It is to be determined at which pressure the density of H12C22SN2O2 (P-1) is 1.798 g/cm³, with a tolerance of 0.010 g/cm³. rVV10 calculations in the unnamed code are used for this. The runs are limited to 0, 1, 2, 3 and 4 GPa, and no other settings can be calculated.

A first run was made at 0 GPa, giving 1.582 g/cm³. The result so far is too low. Given that pressure raises the density, the appropriate next setting is 2 GPa, and the value obtained with it is 1.747 g/cm³.

A linear estimate from the last two runs places the target near 2.6 GPa. The closest available setting is 3 GPa, where 1.804 g/cm³ was obtained. The result lies within the tolerance of the target, and no further runs are made. In total, three runs were required.